The task is to find, among 15 crystals of space group R-3m, a crystal with a Debye temperature of 224.7 K, give or take 20.0 K. Calculations with PET-OMat-S, carried out in UPET, are made for one candidate after another.

Earlier calculations give the mean nearest-neighbour distance of each candidate, and these values are listed in the table below.

```
candidate   mean nearest-neighbour distance (Å)
In2SN                                      2.53
Co3Cu                                      2.47
Al4NiRhRu2                                 2.55
Y2CN                                       2.48
LiTiS2                                     2.50
Ge3SnTe4                                   3.03
NbCr4C5                                    2.06
Al5Ni2                                     2.52
Fe2CoNi                                    2.51
Cu2SeS                                     2.47
Co2Cu2Ag                                   2.51
Sn2SeS                                     2.96
Ge5Te3Se2                                  2.92
ZnBe6Ni                                    2.19
Ta7Cu6                                     2.59
```

The choice of candidates is guided by what earlier results show for crystals of space group R-3m, namely that those with a larger mean nearest-neighbour distance mostly have a lower Debye temperature.

1. The search begins with ZnBe6Ni, which yields 604.7 K.
2. That result is too high, so a crystal with a larger mean nearest-neighbour distance comes next: Ge5Te3Se2, whose mean nearest-neighbour distance is 2.92 Å. It gives 253.0 K.
3. A linear estimate from the last two results places the target at a mean nearest-neighbour distance of roughly 2.98 Å. Among those left, Sn2SeS, with 2.96 Å, is nearest, and its result is 227.7 K.

This crystal is therefore the one the search was looking for.